### TiTa3C4 (C2/m): the lattice parameter a as a function of the share of C replaced by S

At which share of C replaced by S does the lattice parameter a of TiTa3C4 (C2/m) reach 10.5085 Å, within 0.0100 Å? Calculations with SevenNet-0 in SevenNet are used to find out. Results can be obtained at 0, 6.25, 12.5 and 25 %, but not at intermediate settings.

The search begins at 12.5 %, which gives 10.5554 Å. A second point is needed, as the first is too high and says nothing about the trend. At 0 % the value is 10.4209 Å. By a linear estimate from the two most recent runs, the target lies at about 8.1 %. At 6.25 %, the nearest available setting, the result is 10.5032 Å. With the target at 10.5085 Å, the result falls within the tolerance. The search therefore stops.